Finding the biaxial strain in the (001) plane that gives NiRuSi2 (P2_1) a desired strain normal to the plane

For NiRuSi2 (P2_1), the biaxial strain in the (001) plane is sought at which its strain normal to the plane comes to 1.85 %, within 0.20 %, by means of PBEsol calculations performed with VASP 6.6.1. Calculations are available only at -2, -1, +1 and +2 %, so the answer can be given only in terms of these settings.

The first setting tried is −1 %, which gives 0.95 %.

The value obtained so far is too low, and since a crystal that is stretched in a plane usually gets thinner across it, the next run was placed at −2 %, which gave 1.98 %. The result is thus within the tolerance, which concludes the search after two runs.